### Screening films with (11-20) faces that contain mercury for a target surface energy

Which of these 14 films with (11-20) faces that contain mercury has a surface energy of 0.074 J/m², within 0.010 J/m²? The surface energy is calculated with PBE in VASP, one candidate at a time.

From earlier calculations, the candidates have the following values of mean nearest-neighbour distance.

```json
[
  {"candidate": "BaHgO2(11-20)", "crystal structure": "R-3m", "film": "8.4 Å", "mean nearest-neighbour distance (Å)": 2.1425},
  {"candidate": "HgCdSe2(11-20)", "crystal structure": "P3m1", "film": "8.8 Å", "mean nearest-neighbour distance (Å)": 2.6369},
  {"candidate": "HgSnPN(11-20)", "crystal structure": "P3m1", "film": "5.9 Å", "mean nearest-neighbour distance (Å)": 2.1822},
  {"candidate": "CdHgTeSe(11-20)", "crystal structure": "R3m", "film": "9.1 Å", "mean nearest-neighbour distance (Å)": 2.6990},
  {"candidate": "Hg(11-20)", "crystal structure": "P6/mmm", "film": "5.6 Å", "mean nearest-neighbour distance (Å)": 3.3120},
  {"candidate": "Zn2Cd2HgS5(11-20)", "crystal structure": "R3m", "film": "6.1 Å", "mean nearest-neighbour distance (Å)": 2.4085},
  {"candidate": "CdHg2S3(11-20)", "crystal structure": "P3m1", "film": "4.2 Å", "mean nearest-neighbour distance (Å)": 2.4900},
  {"candidate": "CdHgAsI(11-20)", "crystal structure": "R3m", "film": "6.9 Å", "mean nearest-neighbour distance (Å)": 2.6187},
  {"candidate": "MgHg4S5(11-20)", "crystal structure": "R3m", "film": "4.2 Å", "mean nearest-neighbour distance (Å)": 2.4643},
  {"candidate": "ZnHgTeS(11-20)", "crystal structure": "P3m1", "film": "4.3 Å", "mean nearest-neighbour distance (Å)": 2.4072},
  {"candidate": "Hg2TeSe(11-20)", "crystal structure": "R3m", "film": "6.9 Å", "mean nearest-neighbour distance (Å)": 2.7080},
  {"candidate": "TiHgN2(11-20)", "crystal structure": "P3m1", "film": "5.1 Å", "mean nearest-neighbour distance (Å)": 1.8968},
  {"candidate": "MgHgS2(11-20)", "crystal structure": "R3m", "film": "4.1 Å", "mean nearest-neighbour distance (Å)": 2.3966},
  {"candidate": "ZnCd3HgTe5(11-20)", "crystal structure": "R3m", "film": "6.9 Å", "mean nearest-neighbour distance (Å)": 2.7678}
]
```

In earlier results for films with (11-20) faces that contain mercury, the ones with a larger mean nearest-neighbour distance mostly had a lower surface energy. This serves as a guide for the search.

The first crystal calculated is MgHgS2(11-20). Its surface energy is 0.236 J/m². Since the result is above the target, a crystal with a larger mean nearest-neighbour distance comes next. HgCdSe2(11-20), at 2.6369 Å, gives 0.159 J/m². From a straight line through the last two points, the target corresponds to a mean nearest-neighbour distance of roughly 2.9022 Å. Among the remaining crystals, ZnCd3HgTe5(11-20) with 2.7678 Å comes closest. It gives 0.192 J/m². With ZnCd3HgTe5(11-20), the result went the wrong way. The mean nearest-neighbour distance alone does not decide the outcome, and the search carries on. To bring the value down, a crystal with a larger mean nearest-neighbour distance is needed. Hg(11-20), with a mean nearest-neighbour distance of 3.3120 Å, gives 0.080 J/m². This is the crystal that was being looked for, so the search ends here.